## Finding the right strain along [110] under uniaxial stress for a chosen mean nearest-neighbour distance in Ta3Ru5B2 (P4/mbm)

The goal is a mean nearest-neighbour distance of 2.315 Å for Ta3Ru5B2 (P4/mbm), give or take 0.001 Å. The question is what strain along [110] under uniaxial stress gets there. We use PET-MAD-S 1.6 calculations in UPET to find out. Runs were possible at a fixed set of settings only. These were -3.6, -2.4, -1.2 and 0 %.

A first calculation at 0 % gives 2.330 Å. The search tries -1.2 % next and gets 2.325 Å. The reason for this choice is simple. The value was too high, and stretching a crystal usually moves its atoms apart. Draw a straight line through the last two points. It reaches the target near -3.6 %. At -3.6 %, the nearest option, the result is 2.315 Å. That meets the target of 2.315 Å, so the search is over.